Finding the strain along [0001] under uniaxial stress at which Co4RuSi10 (R-3m) has the density we want

Take Co4RuSi10 (R-3m). We change its strain along [0001] under uniaxial stress until the density is 5.126 g/cm³, within 0.005 g/cm³. The calculations are PBE, done in VASP. The catch is that runs exist for -3, -1.5, 0, +1.5 and +3 % and for nothing in between.

First try: −1.5 %. That gives 5.176 g/cm³. The value came out too high. What we know is that stretching a crystal usually lowers its density. So +1.5 % is the sensible next step. It gives 5.128 g/cm³. This meets the target 5.126 g/cm³ within the tolerance. No more runs are needed.